Which of these 11 bismuth-doped crystals has a substitution energy of 7.91 eV, within 0.30 eV? We calculate the substitution energy one candidate at a time with PBEsol in VASP 6.6.1.

Earlier calculations provide the distance to the site's neighbours for every candidate, listed in the following table.

```
candidate   crystal structure                                                             defect  mean distance to neighbours (Å)
Si5Sn                   I-4m2                                         Bi-doped, cell of 30 atoms                           2.6542
CoNiO2                   R-3m                                         Bi-doped, cell of 28 atoms                           2.2233
MoTeS                       –                                  Bi-doped, sheet, cell of 36 atoms                           2.8610
Rb2PtCl4               P4/mmm                                         Bi-doped, cell of 28 atoms                           2.7048
Si3Ge                      R3                                         Bi-doped, cell of 24 atoms                           2.6802
GeSnSb4Te8                  –                                  Bi-doped, sheet, cell of 28 atoms                           3.0740
K2BaMgP2O8              P-3m1                                         Bi-doped, cell of 42 atoms                           1.9751
CaLiSb                 P4/nmm  Bi-doped, +1% biaxial strain in the (001) plane, cell of 24 atoms                           3.0860
SrAg4Sb2                 R-3m                                         Bi-doped, cell of 28 atoms                           3.1026
BAs               zinc blende                                         Bi-doped, cell of 54 atoms                           2.2490
PdSb                NiAs type                                         Bi-doped, cell of 32 atoms                           2.8358
```

Among bismuth-doped crystals, a larger distance to the site's neighbours has mostly gone with a lower substitution energy in earlier results. That guides which candidate we try.

For Bi-doped MoTeS, the first candidate, the substitution energy is 1.36 eV.

Too low, which points to a smaller distance to the site's neighbours. Bi-doped K2BaMgP2O8, at 1.9751 Å, gives 8.54 eV.

Too high. We move to a larger distance to the site's neighbours and take Bi-doped CoNiO2, with 2.2233 Å, which gives 2.82 eV.

Look at the interval first. The rule and the results put the wanted distance to the site's neighbours between 1.9751 Å and 2.2233 Å. Then look at what is still untried: none of it lands in that interval. That leaves Bi-doped K2BaMgP2O8 as the closest result, at 8.54 eV, after three runs.